The search runs over 8 films that contain silicon. The target ionisation energy is 8.83 eV, within 0.04 eV. One candidate at a time gets an r2SCAN calculation in the unnamed plane-wave code. We start from what earlier calculations give us. That is the band gap of every candidate, listed below.

```
candidate       crystal structure    film  band gap (eV)
SrCu2SiS4(100)              I-42m   9.2 Å          1.651
Si3As3N(0001)              P6_3/m   7.7 Å          0.793
CuSiAsS(11-20)                R3m   3.8 Å          1.472
SiGeO4(010)                P2_1/c   8.7 Å          3.822
Ag2SiSe3(100)              Cmc2_1  18.0 Å          1.375
AlSiP3(001)                  Pnma  12.1 Å          0.655
Si3N4(0001)                P6_3/m   4.4 Å          1.681
Sr3SiO(100)                  Pnma  10.6 Å          0.287
```

Here is a rule of thumb for films that contain silicon. When the band gap is larger, the ionisation energy is mostly higher, too. Earlier results support this, and we use it to choose.

The first candidate is CuSiAsS(11-20). Its ionisation energy comes out at 5.50 eV.

Below target. We go to SiGeO4(010), with its larger band gap of 3.822 eV, and get 8.86 eV.

That result falls inside the tolerance. The search ends here with this crystal, after two runs.